The biaxial strain in the (001) plane required for a target density of ZrPtSi2 (Pmn2_1)

The density of ZrPtSi2 (Pmn2_1) should reach 9.167 g/cm³, within 0.030 g/cm³. The biaxial strain in the (001) plane needed for this is found from LDA calculations in SIESTA. Calculations are available only at the following settings: -3, -1.5, 0, +1.5 and +3 %.

The search begins at +3 %, with a result of 9.019 g/cm³. The result is too low, and because stretching a crystal usually lowers its density, the next setting is +1.5 %. It yields 9.183 g/cm³. This is within the tolerance, which ends the search after two runs.